**Searching for a wanted maximum atomic spin moment across crystals of space group R-3c**

Here we search among 9 crystals of space group R-3c for a maximum atomic spin moment of 2.496 μB. A result within 0.200 μB counts as a match. We calculate the candidates one after another with r2SCAN in the unnamed plane-wave code.

Before we begin, it helps to look at the mean nearest-neighbour distance of each candidate. The values come from earlier calculations and are shown below.

```
candidate	mean nearest-neighbour distance (Å)
NiCO3	1.441
FeBO3	1.509
Gd2O3	2.277
MnCO3	1.466
CoCO3	1.448
CrBO3	1.501
GdAl7Au3	2.639
ScTiO3	2.015
ScMnO3	1.983
```

When we choose among the candidates, a pattern from earlier results helps. In crystals of space group R-3c, those with a larger mean nearest-neighbour distance mostly also have a larger maximum atomic spin moment. We begin the search with GdAl7Au3. The result is 7.115 μB. To bring the value down, a crystal with a smaller mean nearest-neighbour distance is needed. FeBO3, with a mean nearest-neighbour distance of 1.509 Å, gives 4.028 μB. Since the value exceeds the target, the next candidate should have a smaller mean nearest-neighbour distance. The calculation for NiCO3, whose mean nearest-neighbour distance is 1.441 Å, gives 1.668 μB. Too low. So the next pick has a larger mean nearest-neighbour distance. CrBO3, with 1.501 Å, gives 2.475 μB. This falls within the tolerance, so the search is complete after four runs, and this crystal is our answer.